**Which share of In replaced by Ga gives In4Sb3P (Cm) the wanted density**

I looked for the share of In replaced by Ga that brings the density of In4Sb3P (Cm) to 5.392 g/cm³, within 0.009 g/cm³, using PBEsol in VASP and trying one setting after another. The settings open to us are 0, 25, 50, 75 and 100 %, and no other values can be run.

The first run, at 25 %, gave 5.497 g/cm³. It was too high, and without a second point I had no idea which way to go, so I ran 50 % as well, giving 5.460 g/cm³.

From a linear estimate based on the last two runs, the target should lie near 96 %, so I went to the nearest available setting, 100 %, and got 5.342 g/cm³. The last two runs, joined by a straight line, point to about 79 %. I ran the nearest setting available, 75 %, which came out at 5.393 g/cm³. Since this lies within the tolerance, the search was complete after four runs.